Among 16 tantalum-doped crystals that contain oxygen, a crystal with a substitution energy of −1.85 eV is sought, within a tolerance of 0.10 eV. Each candidate is calculated in turn, with PET-MAD-S 1.6 in UPET. The table below lists the distance to the site's neighbours of the candidates, taken from previous calculations.

```
candidate  crystal structure                                                                defect  mean distance to neighbours (Å)
ReO3                  P6_322  Ta-doped, +1.5% biaxial strain in the (0001) plane, cell of 24 atoms                            1.968
KNbO3                    R3m                                            Ta-doped, cell of 35 atoms                            1.904
ScVO4               I4_1/amd                                            Ta-doped, cell of 36 atoms                            1.833
WGeO5                   Pmma                                            Ta-doped, cell of 28 atoms                            2.040
W3MoO12                   P4                                            Ta-doped, cell of 32 atoms                            1.925
CaMo2PbO8                I-4                                            Ta-doped, cell of 24 atoms                            1.872
RuWO5                   Pmma                                            Ta-doped, cell of 28 atoms                            1.964
ReWO6                  Fm-3m                                            Ta-doped, cell of 32 atoms                            1.944
Ti3WO8                  Cmmm                                            Ta-doped, cell of 24 atoms                            1.994
WO3                     Im-3                                            Ta-doped, cell of 32 atoms                            1.949
ReMoO6                  P4mm                                            Ta-doped, cell of 32 atoms                            1.974
K2NbBiO6               Fm-3m                                            Ta-doped, cell of 40 atoms                            1.981
Re3MoO12                Pmmm                                            Ta-doped, cell of 32 atoms                            1.949
WMoO6                   P4mm                                            Ta-doped, cell of 32 atoms                            1.924
OsO2                P4_2/mnm                                            Ta-doped, cell of 24 atoms                            1.998
ZnCdSn2O6                 R3                                            Ta-doped, cell of 40 atoms                            2.005
```

For tantalum-doped crystals that contain oxygen, previous results indicate that the substitution energy is mostly lower when the distance to the site's neighbours is larger. This is used to order the candidates.

The search began with Ta-doped RuWO5. Its substitution energy came out as −2.54 eV. Too low. Following the rule of thumb, Ta-doped ReWO6 was chosen next for its smaller distance to the site's neighbours of 1.944 Å, and it gave −1.83 eV. This identifies the crystal in question, and no further candidates were examined.